To find the pressure at which the density of CoBC (P-6m2) comes to 5.84 g/cm³ within 0.01 g/cm³, we ran PBE calculations in VASP. Calculations could be set up at 0, 1.5, 3 and 6 GPa and at no other settings.

Starting at 3 GPa, we obtained 5.92 g/cm³.

Because pressure raises the density and the last result was too high, the next setting followed directly: 0 GPa. Its run gave 5.84 g/cm³. This was within the tolerance, so the search ended after two runs.